The question is at which strain along [001] under uniaxial stress the volume per atom of ZnCd2Te3 (Cm) reaches 32.972 Å³, within 0.010 Å³. We answer it with PET-MAD-S 1.6 calculations in UPET 0.3.1. The set of possible runs is limited to -1, -0.5, 0, +0.5 and +1 %.

The first run, at 0 %, gives 32.854 Å³. The current value is too low. It is known that stretching a crystal usually gives it more volume. Following that, the next setting is +1 %, with a result of 32.975 Å³. This result is within the tolerance, which ends the search.